We look for the strain along [100] under uniaxial stress that brings the transverse strain of WMoN2 (Pmm2) to 0.442 %, within 0.040 %, using PET-OMAD-S calculations in UPET. The accessible settings are limited to -1.5, -0.75, +0.75 and +1.5 %.

The first run, at +1.5 %, gives −0.444 %. The result so far is too low. As a crystal that is stretched in one direction usually shrinks across it, the search moves to +0.75 %, which yields −0.235 %.

A straight line through the last two runs reaches the target at about −1.68 %. The nearest available setting is −1.5 %, which gives 0.440 %. That is within the tolerance. The search stops here, after three runs.